Which biaxial strain in the (010) plane gives Fe2NiPt (Cmmm) the net spin moment per atom we want

The task is to find the biaxial strain in the (010) plane at which Fe2NiPt (Cmmm) has a net spin moment per atom of 1.568 μB, within 0.005 μB. I use PBEsol calculations in VASP for it. The available runs cover -3, -1.5, 0, +1.5 and +3 %, with nothing in between.

Starting at 0 %, I get a value of 1.584 μB. That is too high, and one run does not tell me which way to go, so I make a second run at −3 %. It gives 1.542 μB.

Drawing a straight line through the last two results, I expect the target near −1.1 %. I run the nearest available setting, −1.5 %, and get 1.566 μB. This lies within the tolerance, so I stop the search.